A search of crystals of space group Cm for a given band gap

The target is a band gap of 0.642 eV, within 0.100 eV. The candidates are 14 crystals of space group Cm. They are calculated one after the other with PBE+D3(BJ) in GPAW 26.7.0. These calculations start from structures already relaxed with PBEsol. Each candidate's mean atomic mass is already available. The table shows it:

| candidate | mean atomic mass (u) |
|---|---|
| AlGaSe3 | 67 |
| Al3In2Sb2As3 | 78 |
| Al3GaP4 | 34 |
| In2SiGeO7 | 40 |
| Al4InSb2As3 | 69 |
| Ga2In2SbAsP2 | 78 |
| MgZnCd2S4 | 55 |
| Al8AsP7 | 32 |
| HgCdSe2 | 118 |
| Ga4InSb5 | 100 |
| AlGa4InAs2P4 | 58 |
| GaIn3Bi2Sb2 | 134 |
| AlGa7Sb3As5 | 78 |
| AlGa3O6 | 33 |

The choice is guided by earlier results. For crystals of space group Cm, a higher mean atomic mass mostly means a smaller band gap.

1. The first candidate is Al4InSb2As3. Its band gap comes out at 1.019 eV.
2. Too high. Next comes Al3In2Sb2As3, whose mean atomic mass is higher at 78 u. Its result is 0.679 eV.

The search ends with Al3In2Sb2As3, at 0.679 eV, after two runs.